For SnS2 (P6_3mc), the refractive index at 589 nm is to reach 2.96, within 0.01. The pressure needed for this is found with HSE06+D3(BJ) calculations in VASP 6.6.1. Before these calculations, the structures were relaxed with r2SCAN+D3(BJ). Values can be obtained at 0, 2, 4, 6 and 8 GPa, but not in between.

A first run is made at 0 GPa. The result is 2.72.
The opening run used the extreme setting at one end. Its result was too low. So the search moves inward to 2 GPa. This gives 2.83.
By a linear estimate from the last two runs, the target lies at about 4.4 GPa. The next run is at 4 GPa, the closest setting. It gives 2.90.
A linear estimate from the last two runs puts the target near 5.7 GPa. The closest available setting is 6 GPa, which gives 2.96.
This meets the target of 2.96 within the tolerance. The search is complete.